Adjusting the strain along [001] under uniaxial stress to reach a target uniaxial stress in VRuO4 (Cmmm)

Using vdW-DF-cx in SIESTA, I searched for the strain along [001] under uniaxial stress at which the uniaxial stress of VRuO4 (Cmmm) equals -5.10 GPa, within a tolerance of 0.70 GPa. The calculations can only be carried out at -2.4, -1.2, +1.2 and +2.4 %, so the answer is limited to these settings.

A first run at -1.2 % gave a value of -2.98 GPa.

With the result too high, I relied on the fact that more stretching needs more tensile stress. That points towards -2.4 %, which gave -6.62 GPa. Neither -2.4 % nor -1.2 % gives a result within the tolerance, although these two settings are neighbours and their results lie on either side of -5.10 GPa. Of the two, -2.4 % comes closest with -6.62 GPa. Interpolating linearly between them would put -5.10 GPa at about -1.9 %.